## Crystals that contain zinc with a given electronic permittivity

The search seeks, among 15 crystals that contain zinc, one with an electronic permittivity of 5.59 to within 0.20, calculating each candidate in turn with PBEsol in VASP 6.6.1. Earlier calculations provide the band gap for every candidate, as shown below.

| candidate | band gap (eV) |
|---|---|
| MgZn2BeTe4 (P3m1) | 1.645 |
| Mg2ZnO3 (Pmmm) | 2.328 |
| MgZnHF3 (Cmcm) | 4.843 |
| Mg2Zn3SeS4 (I-4m2) | 2.300 |
| MgZnAl4Se8 (F-43m) | 1.595 |
| MgZnO2 (Pc) | 1.878 |
| MgZn3Se4 (I-42m) | 1.517 |
| TiZnN2 (P3m1) | 1.021 |
| Hf2ZnGeO6 (R3) | 2.275 |
| V2ZnO6 (C2/m) | 2.132 |
| Mg2ZnCdTe4 (P-4m2) | 1.450 |
| Mg4ZnO5 (I4/m) | 3.240 |
| CaZnO2 (C2/m) | 2.400 |
| Zn2AlAgS4 (I-42m) | 1.825 |
| MgZnTe2 (P-4m2) | 1.528 |

For crystals that contain zinc, earlier results indicate that the electronic permittivity mostly falls as the band gap rises: a larger band gap usually means a lower electronic permittivity. This informs the selection.

The first candidate, Mg2ZnO3, gives an electronic permittivity of 3.84. Since the value is too low, MgZn2BeTe4 follows, with its smaller band gap of 1.645 eV. The result is 7.62. From the last two results, a linear estimate gives a band gap of about 2.012 eV. The closest candidate left is V2ZnO6 (2.132 eV), which gives 6.25. To lower the result, Mg2Zn3SeS4, with a larger band gap of 2.300 eV, is calculated next: 5.37. Too low, so the search turns to a smaller band gap, choosing Hf2ZnGeO6 (2.275 eV), which gives 5.69. It is thus the crystal sought, found after five runs.